### Searching among crystals that contain oxygen for a target density

Calculations with SevenNet-0+D3(BJ) in SevenNet 0.13.0 are used to identify which of 10 crystals that contain oxygen has a density of 5.786 g/cm³, to within 0.100 g/cm³. They are done one candidate at a time.

The candidates and their known mean atomic mass are as follows.

```json
[
  {"candidate": "SrCaTi2O6", "structure": "Fm-3m", "mean atomic mass (u)": 31.94},
  {"candidate": "Sr2NiSeO6", "structure": "I4/m", "mean atomic mass (u)": 40.89},
  {"candidate": "BaSrZrHfO6", "structure": "P4_2/mmc", "mean atomic mass (u)": 59.07},
  {"candidate": "CaHf2PbO6", "structure": "Pmm2", "mean atomic mass (u)": 70.03},
  {"candidate": "MgNb2O6", "structure": "P2/c", "mean atomic mass (u)": 34.01},
  {"candidate": "HfGeO4", "structure": "C2/m", "mean atomic mass (u)": 52.52},
  {"candidate": "MgZnSn2O4", "structure": "P4mm", "mean atomic mass (u)": 48.89},
  {"candidate": "Ba2ZrHfO6", "structure": "P4/mmm", "mean atomic mass (u)": 64.04},
  {"candidate": "SiGeN2O", "structure": "Cm", "mean atomic mass (u)": 28.95},
  {"candidate": "RbKNiO2", "structure": "Cmcm", "mean atomic mass (u)": 43.05}
]
```

In earlier results for crystals that contain oxygen, the mean atomic mass and the density mostly rise together: a higher mean atomic mass goes with a higher density. This is used to select the next candidate.

The calculation for MgNb2O6, the first candidate, yields 4.824 g/cm³. Since the value lies below the target, RbKNiO2 follows, with its higher mean atomic mass of 43.05 u. It yields 3.387 g/cm³. The calculation for RbKNiO2 does not follow the rule of thumb, since it moved away from the target. The mean atomic mass alone is therefore not decisive, and the search continues. Since the value lies below the target, Ba2ZrHfO6 follows, with its higher mean atomic mass of 64.04 u. It yields 7.146 g/cm³. A linear estimate from the last two results suggests a mean atomic mass of about 56.45 u. The closest remaining candidate is BaSrZrHfO6, at 59.07 u, which yields 6.732 g/cm³. The last two results indicate, by a linear estimate, a mean atomic mass of roughly 47.71 u. Among those left, MgZnSn2O4 with 48.89 u is nearest, and its result is 5.808 g/cm³. Since this is within the tolerance, this crystal is the one that was looked for.